The search concerns PtS (P4_2/mmc) and asks which pressure brings its minimum direct gap to 0.43 eV, within 0.01 eV. The answer is obtained from PBE+SOC calculations in GPAW 26.7.0. The underlying structures are those obtained from an earlier relaxation with r2SCAN. Calculations are available only at 0, 4, 8 and 16 GPa.

Starting at 0 GPa, the calculation gives 0.31 eV.

A value that is too low at the very edge of the range leaves only one direction open. Accordingly, 8 GPa is tried next, with a result of 0.44 eV. With this result inside the tolerance, the search is complete after two runs.